Among 15 crystals of four elements, the aim is a minimum direct gap of 1.01 eV (tolerance 0.10 eV). Candidates are calculated one by one using RPBE in VASP. Below, each candidate is given with its formation energy from prior calculations.

\begin{tabular}{lrr}
\hline
candidate & structure & formation energy (eV/atom) \\
\hline
ScVSi2O8 & I-4m2 & -2.398 \\
MgSiSbN & P3m1 & -0.269 \\
ScFe2BiO6 & R3 & -1.641 \\
SrTiAl2O6 & I-42m & -2.598 \\
SrCaTi2O6 & Fm-3m & -2.921 \\
ZrHfSn2O6 & P4/mmm & -2.230 \\
SrMgTi2O6 & Fm-3m & -2.633 \\
YVSi2O8 & I-4m2 & -2.397 \\
LaLu2YO6 & P4/mmm & -2.894 \\
ScAl2InN4 & R3m & -0.709 \\
BaSrHf2O6 & Pmm2 & -3.191 \\
GaBSbP & P3m1 & -0.016 \\
BaSrTi2O6 & Fm-3m & -2.917 \\
CsPbIF2 & Pmmm & -2.001 \\
AlInAsP & P3m1 & -0.338 \\
\hline
\end{tabular}

Prior data on crystals of four elements link a higher formation energy with a smaller minimum direct gap in most cases. This relation directs the search.

The search begins with BaSrTi2O6. Its calculated minimum direct gap is 1.73 eV. Since the value lies above the target, we choose ZrHfSn2O6, a crystal with a higher formation energy (-2.230 eV/atom). It returns 1.85 eV. Contrary to the expected trend, ZrHfSn2O6 moves the result away from the target. The formation energy is clearly not the whole story. To lower the result, the search moves to a higher formation energy with ScFe2BiO6 (-1.641 eV/atom), which gives 1.03 eV. No further candidates need to be examined, since this crystal meets the tolerance.